Target: a density of 3.36 g/cm³ for RbCl (rock salt), within 0.03 g/cm³. Parameter: pressure. Method: SCAN in GPAW. Permitted settings for the runs: 0, 1.5, 3, 4.5 and 6 GPa.

A first calculation at 0 GPa yields 2.83 g/cm³. The current result is too low. Since pressure raises the density, the next run uses 1.5 GPa, on the side this indicates. It gives 3.04 g/cm³.

The result moved toward the target without reaching it, so the setting is taken further to 4.5 GPa, giving 3.34 g/cm³. The deviation from the target is within the tolerance, which ends the search.